The aim was to find the pressure at which Zr2Ni (I4/mcm) has a basal-plane phonon-limited resistivity at 300 K of 57.11 μΩ cm, to within 0.30 μΩ cm, using PBEsol calculations in the unnamed code. The available runs are restricted to 0, 1.5, 3 and 6 GPa, and intermediate settings were not computed.

Starting at 0 GPa, we obtain 62.99 μΩ cm. With the first run at an extreme setting giving too high a value, there was only one way to go, and 3 GPa was run next, giving 59.70 μΩ cm.

A straight line through the last two runs reaches the target at about 5.4 GPa. The nearest available setting is 6 GPa, which gives 56.90 μΩ cm. With this the target of 57.11 μΩ cm is met within the tolerance, and the search is complete.

For reference, the runs just described are summarised below in the order in which they were performed.

| pressure (GPa) | basal-plane phonon-limited resistivity at 300 K (μΩ cm) |
|---|---|
| 0 | 62.99 |
| 3 | 59.70 |
| 6 | 56.90 |